Which of 12 films that contain aluminium has a band gap of 1.06 eV, within 0.05 eV? Band gap is calculated one candidate at a time with PBEsol in VASP. The mean nearest-neighbour distance of each candidate is known from earlier calculations.

| candidate | crystal structure | film | mean nearest-neighbour distance (Å) |
|---|---|---|---|
| Al4Ni3(110) | C2/m | 7.2 Å | 2.36 |
| AlSiP3(001) | Pnma | 9.1 Å | 2.24 |
| Al2RhIr(110) | P4/mmm | 6.3 Å | 2.54 |
| AlAg4(10-11) | R-3m | 5.0 Å | 2.68 |
| Al4GaAs2P3(11-20) | R3m | 5.9 Å | 2.37 |
| AlNi(110) | – | 8 Å, Al at the surface | 2.43 |
| ScAlN2(010) | C2/m | 6.0 Å | 1.94 |
| AlInCu2O4(11-20) | R-3m | 4.6 Å | 1.86 |
| ScAlSi2O7(001) | – | 9 Å, Sc at the surface | 1.66 |
| Al2GaAs2P(010) | Imm2 | 17.8 Å | 2.39 |
| NaAlSi(100) | P4/nmm | 4.1 Å | 2.59 |
| Al4Co2NiPt(110) | P4/mmm | 6.0 Å | 2.45 |

Earlier results for films that contain aluminium show that those with a larger mean nearest-neighbour distance mostly have a smaller band gap. This guides the choice. Start with Al2RhIr(110). Its band gap is 0.00 eV. The result is too low, so ScAlN2(010) follows, its mean nearest-neighbour distance smaller at 1.94 Å. Result 1.23 eV. To bring the result down, AlSiP3(001) was tried, having a larger mean nearest-neighbour distance of 2.24 Å. It gives 0.24 eV. The search stops here. Judging by the results so far and the rule that guided the search, the wanted crystal has a mean nearest-neighbour distance between 1.94 Å and 2.24 Å. None of the candidates not yet tried is in that range. The closest so far is ScAlN2(010), with 1.23 eV.